From a set of 16 crystals that contain phosphorus, a crystal with an effective hole mass of 1.29 mₑ is sought, with a tolerance of 0.04 mₑ. The effective hole mass is computed for one candidate at a time using PBEsol in Quantum ESPRESSO.

The minimum direct gap of each candidate is known from earlier calculations and is listed below.

| candidate | structure | minimum direct gap (eV) |
|---|---|---|
| Ga2InP3 | I-4m2 | 1.1 |
| Al2GaP3 | C222 | 1.5 |
| BaSrHgP2 | Cmc2_1 | 0.4 |
| Ca2SiSnP4 | I-4 | 1.7 |
| BaPS3 | P2_1/c | 3.0 |
| Al6PN5 | Cm | 0.6 |
| NaLi2P | Heusler | 2.4 |
| Al5GaAs2P4 | Cm | 1.5 |
| AlGa2Sb2P | I-4m2 | 0.5 |
| YPO4 | I4_1/amd | 6.1 |
| Sn2Pb4P2O13 | Imm2 | 1.4 |
| Al4As3P | P-43m | 1.2 |
| Al4GaP5 | I-4 | 1.9 |
| Al4As3P | P-4m2 | 1.3 |
| BPS4 | I-4 | 2.3 |
| Na3As2PI2 | Fmm2 | 1.1 |

For crystals that contain phosphorus, previous results indicate that the effective hole mass is mostly larger where the minimum direct gap is larger. The next candidate is chosen on this basis.

The search begins with AlGa2Sb2P. Its effective hole mass is calculated to be 0.11 mₑ. As the result is too low, a candidate with a larger minimum direct gap is taken next. For BaPS3 (3.0 eV), the calculation gives 1.29 mₑ. With this result the search is complete after two runs. The crystal matches 1.29 mₑ within the tolerance.